On the choice of share of In replaced by Al for a given lattice parameter c of In3P2N (Pm)

The aim is to find the share of In replaced by Al at which the lattice parameter c of In3P2N (Pm) reaches 8.8182 Å, within 0.0400 Å. This is determined by a series of r2SCAN calculations in VASP. Within this study, a crystal can be evaluated at 0, 33.3, 66.7, 83.3 and 100 % only.

Starting at 0 %, one obtains 9.6759 Å. The initial calculation was made at an extreme setting and produced a value above the target. This leaves only settings on one side, and the search proceeds to 33.3 %, for which the result is 9.3266 Å. According to a linear estimate based on the last two runs, the target should be met at about 82 %. At 83.3 %, the nearest setting that can be used, the result is 9.0069 Å.

The last step brought the value closer but fell short, so the setting is advanced to 100 %. The result is 8.7942 Å. This is within the tolerance around the target, and no further runs are needed. The search required four runs in total. Interpolating between the calculated points, the setting for exactly 8.8182 Å is estimated at about 98.1 %.